Out of 16 crystals of space group P4mm, which one comes to a density of 8.2 g/cm³, within 0.3 g/cm³? We check the candidates one after another with PET-OMat-S in UPET. Each candidate's mean atomic mass is known in advance, as the table shows:

```
candidate    mean atomic mass (u)
Li2Mg2BiAs                   57.7
TiCoCu2                      58.5
In3Cu3Bi2N2                  98.1
Hf2TaNbCN3                   85.6
TiNb2NiCu6                   67.4
BaTiAl4Au4                  108.1
Ti2ZnPd                      66.9
Al3CuAg3Pt                   82.9
Mn3Ru3Sn2                    88.2
Hf2TaWN2                    125.0
TiTaCuRu                     98.4
NiPd3PtSi5                   71.3
Ti5Al10Mo                    37.8
Cd3CoCu3Ag                   86.8
CrInCuRu                     82.9
YSc4AlN6                     31.6
```

The choice is guided by a pattern seen earlier in crystals of space group P4mm. Those whose mean atomic mass is higher mostly have a higher density.

1. Ti2ZnPd goes first, and its density comes out at 7.1 g/cm³.
2. That is too low, so the next pick has a higher mean atomic mass: NiPd3PtSi5, at 71.3 u. It gives 8.6 g/cm³.
3. That is too high, so the next pick has a lower mean atomic mass: TiNb2NiCu6, at 67.4 u. It gives 8.3 g/cm³.

This is the crystal we were looking for.